Among 13 crystals that contain indium, we looked for an effective electron mass of 0.18 mₑ, within 0.01 mₑ. The effective electron mass was computed with PBE in VASP for one candidate at a time.

The candidates and their band gap, taken from earlier calculations, are given below.

```
candidate            band gap (eV)
In2SiO5 (Pnma)               2.013
Sc2AlInN4 (P-4m2)            1.696
AlGaIn2Cd2O8 (C2/m)          1.188
In2SiGeO7 (Cm)               2.240
InAlN2 (P-6m2)               0.652
Al3Ga3In2N8 (P-4)            1.626
InF3 (ReO3 type)             3.579
Al3InSb2As2 (Pmm2)           0.396
Sc4GaInN6 (Pmmn)             1.006
Cs2NaInF6 (Fm-3m)            5.284
Y3Sc2InN6 (Cm)               0.666
Ga2InP3 (R3)                 0.802
AlGaIn2N4 (I-42m)            0.654
```

We guided the choice by a trend seen in earlier results for crystals that contain indium. Those with a larger band gap mostly show a larger effective electron mass. The first calculation, for InAlN2, gives 0.13 mₑ. The value is too low. The next candidate, AlGaIn2Cd2O8, has a larger band gap of 1.188 eV and gives 0.18 mₑ. The result is within the tolerance, so the search ends with this crystal after two runs.